### How to screen crystals that contain yttrium for a target formation energy

Here we look for a crystal with a formation energy of -3.6650 eV/atom, within 0.0700 eV/atom, among 10 crystals that contain yttrium. One candidate at a time is calculated with PBEsol using VASP. Here is the mean nearest-neighbour distance of every candidate, taken from earlier calculations:

| candidate | structure | mean nearest-neighbour distance (Å) |
|---|---|---|
| YSb | rock salt | 3.060 |
| Y2Hf3PC4 | R3m | 2.365 |
| Y3Sc2InN6 | P-3m1 | 2.331 |
| YAlInN3 | P2_1 | 1.997 |
| Y4Hf3TiO14 | R-3m | 2.071 |
| YSc2InN4 | R-3m | 2.284 |
| Y4Mg2GeSb3 | Amm2 | 2.935 |
| Y3ScPt4Sb4 | P-43m | 2.778 |
| Y3HfN4 | Cmmm | 2.325 |
| Lu2YBiO6 | P4/mmm | 2.233 |

Since earlier results for crystals that contain yttrium show that a larger mean nearest-neighbour distance mostly comes with a higher formation energy, the mean nearest-neighbour distance gives us a hint about where to look.

We begin with YSb. Its calculated formation energy is -1.1972 eV/atom.

The value lies above the target. A crystal with a smaller mean nearest-neighbour distance is therefore next: Y4Hf3TiO14, whose mean nearest-neighbour distance is 2.071 Å. It gives -3.6274 eV/atom.

That value is close enough to the target of -3.6650 eV/atom, and this crystal is the one the search was after. It took two runs.